# Searching crystals of space group Pm-3m that contain nitrogen for a chosen lattice parameter a

The question: which of 11 crystals of space group Pm-3m that contain nitrogen has a lattice parameter a of 5.0424 Å, within 0.0200 Å? The lattice parameter a is calculated with PBEsol in Quantum ESPRESSO 7.5, for one candidate at a time. The mean atomic mass is already known for every candidate. It is listed below.

```
candidate  mean atomic mass (u)
Ti3AlN                    36.92
Pb3BiN                   168.92
NbIn3N4                   61.67
ZrW3N4                    87.35
Mg3AsN                    32.37
AlIn3N4                   53.43
ScGa3N4                   38.77
ZrIn3N4                   61.46
ScIn3N4                   55.68
Ca3AuN                    66.24
Ni3NCl3                   42.35
```

Earlier work on crystals of space group Pm-3m that contain nitrogen helps here. In those crystals, the lattice parameter a mostly rises as the mean atomic mass rises. So we pick candidates accordingly.

Start with Ca3AuN. The calculated lattice parameter a is 4.7638 Å.

This is below the target. Next comes ZrW3N4, whose mean atomic mass is higher: 87.35 u. It gives 4.3630 Å.

So ZrW3N4 moved us away from the target. The rule of thumb fails here, and the mean atomic mass is not the whole story. The search goes on. A higher mean atomic mass should bring the value up. So we try Pb3BiN, at 168.92 u. The result is 5.0335 Å.

This is the crystal we were looking for.